## Crystals of space group P3m1 selected by their elastic constant C11

One by one, 16 crystals of space group P3m1 are calculated with r2SCAN in VASP, with the goal of finding an elastic constant C11 of 96 GPa within 10 GPa.

The mean nearest-neighbour distance of every candidate is already known from earlier calculations and is collected below.

```
candidate   mean nearest-neighbour distance (Å)
Al3SbP2                                   2.415
GaBP2                                     2.082
Ga3SbAs2                                  2.491
Al2InSb3                                  2.698
MgSnPbTe3                                 3.105
InBSbN                                    1.901
InBPN                                     1.821
Si2Pb                                     2.517
Ga2InAs3                                  2.479
Mg2SeS                                    2.480
AlGa2N3                                   1.917
InSiCN                                    1.895
AlIn2Bi3                                  2.837
Al2GaBiAs2                                2.503
MgCd2Te2Se                                2.708
Ga2SbAs                                   2.513
```

The choice of candidates is guided by earlier results for crystals of space group P3m1, in which a larger mean nearest-neighbour distance usually came with a lower elastic constant C11.

The search starts with GaBP2, whose elastic constant C11 is found to be 220 GPa. Since the value is too high, we move to a crystal with a larger mean nearest-neighbour distance, namely Si2Pb at 2.517 Å. Its result is 112 GPa. This is too high, so a crystal with a larger mean nearest-neighbour distance is chosen next: Al2InSb3, with a mean nearest-neighbour distance of 2.698 Å. It gives 94 GPa. The search thus ends with this crystal, which matches the target of 96 GPa within the tolerance. In total it took three runs.